I want the biaxial strain in the (100) plane that brings the mean nearest-neighbour distance of AlAgS2 (I-42d) to 2.3234 Å, within 0.0008 Å, and I find it through PBEsol calculations in VASP. Runs are possible at -2, -1, 0, +1 and +2 %, and at no settings outside this list.

The run at -2 % comes first and gives 2.3146 Å. So far the result has been too low. Stretching a crystal usually moves its atoms apart, which is why I chose 0 % for the next run. The result was 2.3239 Å. With that, the target is met and no further runs are needed.